**Pt2Si (I4/mmm): dependence of the density on biaxial strain in the (001) plane**

Target: a density of 15.26 g/cm³ (tolerance 0.01 g/cm³) for Pt2Si (I4/mmm), adjusted through the biaxial strain in the (001) plane. Method: PBEsol, the unnamed code. Calculations are available only at -1, -0.5, 0, +0.5 and +1 %.

A first run was made at 0 %. It gives 15.14 g/cm³. Because stretching a crystal usually lowers its density and the present value is too low, setting -1 % was taken next. It gave 15.26 g/cm³. This value lies within the tolerance of the target, and the search stops here.